Among 14 crystals that contain iridium I want to find one with a density of states near the Fermi level of 0.50 states/eV per atom, within 0.02 states/eV per atom. The density of states near the Fermi level is computed with PBE in SIESTA for one candidate after another. The crystal structures had been relaxed beforehand with a different method, PBEsol.

Each candidate comes with a known mean atomic mass, given in this table.

<table>
<tr><th>candidate</th><th>mean atomic mass (u)</th></tr>
<tr><td>Al4CuIr (P4/mmm)</td><td>61</td></tr>
<tr><td>LiTiIr2 (Heusler)</td><td>110</td></tr>
<tr><td>Ni3Ir2RuSi3 (Amm2)</td><td>83</td></tr>
<tr><td>V2NiIrSi2 (R3m)</td><td>68</td></tr>
<tr><td>TiIrSi2 (Pmn2_1)</td><td>74</td></tr>
<tr><td>TaIrO4 (Cmmm)</td><td>73</td></tr>
<tr><td>PdIrGe (P4/nmm)</td><td>124</td></tr>
<tr><td>Ti4FeCuIr2 (R-3m)</td><td>87</td></tr>
<tr><td>ZnIrRuSn (P4mm)</td><td>119</td></tr>
<tr><td>IrWO5 (Amm2)</td><td>65</td></tr>
<tr><td>CoNiIrSi6 (I4mm)</td><td>53</td></tr>
<tr><td>NiIr2SiGe2 (P3m1)</td><td>103</td></tr>
<tr><td>IrRu (R-3m)</td><td>147</td></tr>
<tr><td>Al6PtIr2 (Pmmm)</td><td>82</td></tr>
</table>

For crystals that contain iridium, I know from earlier results that the density of states near the Fermi level mostly rises with the mean atomic mass. Where I need a higher density of states near the Fermi level, I pick a candidate whose mean atomic mass is higher.

For Al4CuIr, the first candidate, I find 0.39 states/eV per atom. The result is too low. The next candidate should have a higher mean atomic mass, so I take TiIrSi2, with 74 u, and obtain 0.51 states/eV per atom. That meets the target 0.50 states/eV per atom within the tolerance, so the search ends with this crystal.